At which share of Co replaced by Pt does the maximum atomic spin moment of Co (fcc) reach 1.87 μB? We allow a tolerance of 0.03 μB and find the answer with PBEsol calculations in SIESTA. Before these calculations, the crystal structures had been relaxed with r2SCAN. Only the following settings are open to us for calculations: 0, 12.5, 50 and 87.5 %. Any answer must come from one of these.

We begin at 0 %. This first run gives 1.62 μB. A value that is too low at an extreme setting narrows the search a good deal: only the settings on one side are left. Following this, we move on to 12.5 %. The calculation gives 1.75 μB. The value moved toward the target without reaching it. The next run goes further, to 50 %, and gives 1.87 μB. Because this is within the tolerance, the search is finished after three runs.

For reference, here are all the runs from this example, listed in the order they were made.

```json
[
  {"share replaced (%)": 0, "max. spin moment of an atom (μB)": 1.62},
  {"share replaced (%)": 12.5, "max. spin moment of an atom (μB)": 1.75},
  {"share replaced (%)": 50, "max. spin moment of an atom (μB)": 1.87}
]
```